Picking out one of the crystals that contain molybdenum with a given effective hole mass

Which of these 13 crystals that contain molybdenum has an effective hole mass of 2.441 mₑ, give or take 0.070 mₑ? We go through them one by one, computing the effective hole mass with PBEsol in SIESTA. To start with, this is the band gap of each candidate from earlier calculations:

| candidate | structure | band gap (eV) |
|---|---|---|
| TaVMoO8 | Cm | 0.980 |
| W3MoSe12 | P4 | 0.465 |
| Ta2MoO8 | Cmm2 | 1.002 |
| Li12MoTeN8 | P-4m2 | 2.629 |
| BaMo2PbO8 | I-4 | 3.082 |
| SrMoO4 | I4_1/a | 3.530 |
| W3MoS12 | P4 | 0.967 |
| Li12CrMoN8 | P-4m2 | 1.934 |
| CaMo2PbO8 | I-4 | 2.597 |
| Li12WMoN8 | P-4m2 | 2.836 |
| WMoO6 | P2_1 | 1.099 |
| MoSnPbO6 | P312 | 0.696 |
| Nb2MoO8 | Cmm2 | 1.155 |

Among earlier results for crystals that contain molybdenum, those with a larger band gap mostly have a larger effective hole mass, so that is what guides the choice here. First up is W3MoSe12, which gives 0.609 mₑ. The value is too low. The next choice is therefore SrMoO4, which has a larger band gap of 3.530 eV, and its result is 2.427 mₑ. This is the one we wanted, and the search ends after two runs.